We ask at which strain along [0001] under uniaxial stress the uniaxial stress of Ge3Sn (P3m1) reaches −1.112 GPa, within 0.200 GPa. We answer this with PET-OMAD-S calculations in UPET. Calculations are available only at -2.4, -1.2, +1.2 and +2.4 %.

The first run, at −2.4 %, gives −2.271 GPa. The current result is too low. It is known that more stretching needs more tensile stress. This points to −1.2 %, which yields −1.123 GPa. It matches −1.112 GPa within the tolerance. The search ends after two runs.